# Density of MgZn3O4 (P3m1) as a function of biaxial strain in the (11-20) plane

The aim is the biaxial strain in the (11-20) plane at which MgZn3O4 (P3m1) has a density of 4.891 g/cm³, within 0.010 g/cm³. Runs with PBEsol in the unnamed code are used to find it. The available settings are limited to -2.4, -1.2, 0, +1.2 and +2.4 %.

The first run, at 0 %, gives 5.001 g/cm³. It is known that stretching a crystal usually lowers its density. The value so far being too high, +2.4 % was chosen next and gave 4.888 g/cm³. This meets the target of 4.891 g/cm³ within the tolerance, and the search stops after two runs. The runs, interpolated, put exactly 4.891 g/cm³ at about +2.34 %.